## Matching a target maximum zone-centre phonon frequency without LO shift among crystals with the half-Heusler structure

The search looked for a maximum zone-centre phonon frequency without LO shift of 248.7 cm⁻¹, within 4.0 cm⁻¹, among 12 crystals with the half-Heusler structure. Each candidate was calculated in turn in SevenNet at the SevenNet-0 level.

The following table lists the bulk modulus of every candidate, as obtained in earlier calculations.

| candidate | bulk modulus (GPa) |
|---|---|
| NiGeAs | 114 |
| KInRh | 42 |
| CoSiGe | 138 |
| KInPt | 40 |
| MnNiAs | 89 |
| KInIr | 42 |
| AlInCu | 73 |
| AlInAu | 76 |
| CaMgGe | 41 |
| AlInPd | 91 |
| KInPd | 31 |
| ZrCoP | 166 |

For crystals with the half-Heusler structure, earlier results indicated that the maximum zone-centre phonon frequency without LO shift was mostly higher where the bulk modulus was higher. This rule guided the search.

The search began with KInPt, which gave 157.3 cm⁻¹.

The result was too low, so a crystal with a higher bulk modulus was taken next: ZrCoP, whose bulk modulus is 166 GPa. It gave 248.0 cm⁻¹.

As this crystal met the target of 248.7 cm⁻¹, it was taken as the result of the search.